We ask which of 10 crystals that contain ruthenium has a density of 6.9 g/cm³, within 0.3 g/cm³. We compute the density for one candidate at a time with PBE in GPAW 26.7.0.

The following table gives the known mean atomic mass for all candidates.

| candidate | structure | mean atomic mass (u) |
|---|---|---|
| Al3Ru2W3 | Pmm2 | 104 |
| AlCoNiRu | F-43m | 61 |
| TaAgRu2 | Heusler | 123 |
| Ni2RuSi6 | P-3m1 | 43 |
| ZrNiRuSi2 | I-4m2 | 61 |
| AgRu3 | Immm | 103 |
| Co2IrRu | P4/mmm | 103 |
| CoPdRu2 | P4/mmm | 92 |
| MnCo2RuPb2 | P-3m1 | 115 |
| RuMoSi4 | Cmme | 52 |

In earlier results for crystals that contain ruthenium, a higher mean atomic mass usually accompanies a higher density. Candidates are chosen with this in mind. AgRu3 is calculated first. The result is 11.2 g/cm³. The result is too high. We therefore pick a crystal with a lower mean atomic mass: ZrNiRuSi2, at 61 u. It gives 6.9 g/cm³. This crystal is therefore the one sought, and the search ends.